Task: find the biaxial strain in the (001) plane at which the minimum direct gap of Ba2ZrTiO6 (Pmm2) reached 2.65 eV, within 0.01 eV. Calculations were run with WC in SIESTA. Settings available for the runs: 0, +1, +2 and +3 %. Nothing in between could be run.

Started at +2 %. Result: 2.57 eV.

Since the value was too low and one run gave no direction, the next run was placed at 0 %. Result: 2.68 eV.

A linear estimate placed the target at about +0.5 %. The run was made at +1 % instead, as the nearest possible setting, and gave 2.63 eV.

Neither 0 % nor +1 % gave a result within the tolerance, although the target of 2.65 eV fell between them and no setting lay between the two. The nearest result was 2.63 eV, from +1 %. Interpolating linearly between them gave an estimate of about +0.6 %.